Search among 10 crystals that contain lutetium for a longitudinal speed of sound of 5.339 km/s (tolerance 0.100 km/s). Each candidate run separately, PBEsol in VASP 6.6.1.

Known values of mean nearest-neighbour distance from previous calculations, per candidate:

```
candidate         structure  mean nearest-neighbour distance (Å)
LuCdSn         half-Heusler                                2.924
LuIn2Ge              P4/mmm                                3.008
LuBi2IO4             P4/mmm                                2.415
LuGaO3     cubic perovskite                                2.044
LuB2                 P6/mmm                                2.106
LuPd2Sn             Heusler                                2.868
LuYO3                 P-3m1                                2.225
LuAu              CsCl type                                3.004
LuYP2O8               I-4m2                                1.669
RbLuSe2                R-3m                                2.954
```

For crystals that contain lutetium, earlier results give a trend: where the mean nearest-neighbour distance is larger, the longitudinal speed of sound is mostly lower. The choice of candidates follows this.

LuCdSn first. Result 2.800 km/s. Below target, so smaller mean nearest-neighbour distance next: LuB2, mean nearest-neighbour distance 2.106 Å, gives 6.590 km/s. From the last two results, linearly, target at mean nearest-neighbour distance ≈ 2.376 Å. LuBi2IO4 comes closest with 2.415 Å and gives 3.824 km/s. Estimate by straight line: mean nearest-neighbour distance ≈ 2.246 Å. Next LuYO3 (2.225 Å): 5.311 km/s. Accepted as the crystal looked for. Total: four runs.